Finding the biaxial strain in the (100) plane that gives Co3Ni2Si10 (Immm) a chosen mean nearest-neighbour distance

I wanted to know at which biaxial strain in the (100) plane the mean nearest-neighbour distance of Co3Ni2Si10 (Immm) reaches 2.276 Å, within 0.002 Å. I answered this with calculations using PBE in VASP 6.6.1. Only the settings -3, -2, -1 and 0 % are open to calculation here.

A first calculation at 0 % gives 2.303 Å.

The current value is too high. From physics, stretching a crystal usually moves its atoms apart. The next setting is therefore −2 %, and there the value is 2.275 Å.

That result lies close enough to the target of 2.276 Å, and the search stops after two runs.

Between the runs, an interpolation puts exactly 2.276 Å at about −1.93 %.